Among 13 crystals that contain aluminium, we look for one whose band gap is 1.74 eV, to within 0.08 eV. Each candidate is calculated in turn with PBE, using SIESTA. The crystal structures had been relaxed beforehand with another method, PBEsol.

The table below gives the mean atomic mass of each candidate, which is known beforehand.

| candidate | mean atomic mass (u) |
|---|---|
| ZrAl2PbO6 (P4/mmm) | 44.84 |
| AlCuRh (P3m1) | 64.48 |
| Zr4Al2CN (P-3m1) | 55.61 |
| Sc2AlGaP4 (P3m1) | 38.81 |
| Sc4AlGa2InN8 (P2/m) | 35.82 |
| AlW2N (P6_3/mmc) | 102.17 |
| Zr4Al2CN (P312) | 55.61 |
| Al3CoRhRu (Amm2) | 57.31 |
| HfAlWC (P-6m2) | 100.33 |
| Al3InO6 (R3) | 29.18 |
| Ba2VAlO6 (Pmm2) | 44.86 |
| Sc2Al2InN5 (C2/m) | 32.87 |
| Al2AsP (F-43m) | 39.96 |

Among crystals that contain aluminium, a higher mean atomic mass has mostly gone together with a smaller band gap in earlier results, and the search makes use of this.

First we calculate Sc4AlGa2InN8, which gives 0.78 eV. To bring the value up, we move to a lower mean atomic mass and take Al3InO6, at 29.18 u. The calculation gives 3.77 eV. A straight line through the last two points meets the target at a mean atomic mass of about 33.69 u. The nearest candidate left, Sc2Al2InN5 with 32.87 u, gives 1.76 eV. This crystal satisfies the search, which ends here after three runs.